Determination of the pressure at which BaHgPbSe3 (P-6) attains a target density

Calculations with PBE in GPAW 26.7.0 were used to find the pressure that brings the density of BaHgPbSe3 (P-6) to 7.60 g/cm³ within 0.10 g/cm³. Within this data set, the setting takes the values 0, 2, 4 and 8 GPa only.

The initial calculation at 0 GPa yields 5.09 g/cm³. The result is too low. The side of the next step is fixed by the fact that pressure raises the density, and the run at 2 GPa gave 6.78 g/cm³. Moving on in the same direction to 8 GPa gives 7.58 g/cm³. The result agrees with the target of 7.60 g/cm³ within the tolerance, so no further runs were made.

The following table lists all runs in chronological order.

```
pressure (GPa)	density (g/cm³)
0	5.09
2	6.78
8	7.58
```